## A crystal with a chosen density among crystals of two elements

Among 12 crystals of two elements, we search for a density of 2.4 g/cm³, with a tolerance of 0.2 g/cm³. The density is calculated for one candidate after another, with PBE+D4 in GPAW 26.7.0. The table below gives the known mean atomic mass of every candidate.

```
candidate           mean atomic mass (u)
GaAs (Cmmm)                         72.3
ScAs (rock salt)                    59.9
SiO2 (P6_222)                       20.0
MoSi2 (I4/mmm)                      50.7
HfS2 (CdI2 type)                    80.9
AlCl (rock salt)                    31.2
ScAl3 (Cu3Au type)                  31.5
ZrB2 (P6/mmm)                       37.6
PtSe2 (CdI2 type)                  117.7
SiO2 (R32)                          20.0
Al2O3 (P-6m2)                       20.4
GaN (wurtzite)                      41.9
```

Among crystals of two elements, a higher mean atomic mass mostly goes with a higher density. This is known from earlier results. It guided my choice. The search begins with GaN. Its density is 5.9 g/cm³. The value is too high, so the next crystal needs a lower mean atomic mass. We try SiO2 (P6_222) (20.0 u) and get 2.4 g/cm³. This is within the tolerance. So this crystal is the one, found after two runs.